## Finding a target volume per atom among crystals that contain bismuth

Search among 15 crystals that contain bismuth for a volume per atom of 15.9 Å³, tolerance 0.7 Å³. Each candidate run separately with MACE-MPA-0+D3(BJ) in MACE.

Mean atomic mass for all candidates, known beforehand:

```
candidate      structure  mean atomic mass (u)
Bi2SeO5             Aem2                  72.1
Na2BiSbO6             R3                  47.3
BiSbTe2Se             Pm                 133.0
BiTeCl            P6_3mc                 124.0
KBiS2             P4/mmm                  78.0
CaMg2Bi2           P-3m1                 101.3
Bi2Sb2TeSe2S3         Pm                 104.3
ScBiO3               R3m                  60.4
Bi4Te4SeS           C2/m                 145.7
NaHfTiBiO6         F-43m                  55.4
AlInBiAs            Pmm2                 106.4
NaHf2BiO6           P4mm                  68.5
CuBiP2Se6          P-31c                  80.8
PrBiTe2Cl2          P4mm                 112.7
Bi4Se3S3            C2/m                 116.9
```

For crystals that contain bismuth, a higher mean atomic mass mostly goes with a larger volume per atom. That is from earlier results. We use it to pick the next candidate.

First calculation, BiTeCl: 32.6 Å³. The value is too high. With a lower mean atomic mass of 55.4 u, NaHfTiBiO6 is next and gives 12.6 Å³. Linear estimate: mean atomic mass near 66.7 u. Nearest remaining candidate is NaHf2BiO6, at 68.5 u. Got 14.1 Å³. Linear estimate for mean atomic mass: 84.2 u. CuBiP2Se6 is closest among those left, with 80.8 u. Value 24.3 Å³. From the last two results, a straight line points to a mean atomic mass of about 70.7 u. Ran Bi2SeO5 (72.1 u): 16.1 Å³. The crystal we looked for is found. The search ends.